Which of 13 crystals that contain lithium has a density of 1.910 g/cm³, within 0.200 g/cm³? To answer this, the density is computed with PBE+D3(BJ), using VASP, for one candidate at a time.

The following table gives the known mean atomic mass of every candidate.

| candidate | mean atomic mass (u) |
|---|---|
| LiTi3O6 (P-3m1) | 24.65 |
| LiLaPCl (R3m) | 53.07 |
| LiHO (P2_1/m) | 7.98 |
| LiYPCl (R3m) | 40.57 |
| LiH2N (P-42_1m) | 5.74 |
| LiHO (P4/nmm) | 7.98 |
| LiBiSO (P4/nmm) | 65.99 |
| LiInI4 (P-3m1) | 104.89 |
| LiAsO3 (R3m) | 25.97 |
| LiZr3Se6 (P-3m1) | 75.44 |
| LiYNCl (R3m) | 36.33 |
| LiInCl4 (R-3m) | 43.93 |
| Li4C2N3F3 (P-62m) | 12.57 |

Earlier results for crystals that contain lithium indicate that the mean atomic mass and the density mostly rise together. Candidates with a higher mean atomic mass are therefore expected to have a higher density. For the first candidate, LiInCl4, the calculated density is 3.254 g/cm³. Because the last result is too high, the search moves to a crystal with a lower mean atomic mass, namely LiTi3O6 (24.65 u). The result is 3.835 g/cm³. Contrary to the rule of thumb, LiTi3O6 gives a value further from the target. This shows that the mean atomic mass does not decide the outcome alone, and the search goes on. Since the result is above the target, a crystal with a lower mean atomic mass is chosen next. This is LiHO (P2_1/m), whose mean atomic mass is 7.98 u, and its result is 1.878 g/cm³. That result is within the tolerance, so this is the crystal that was sought.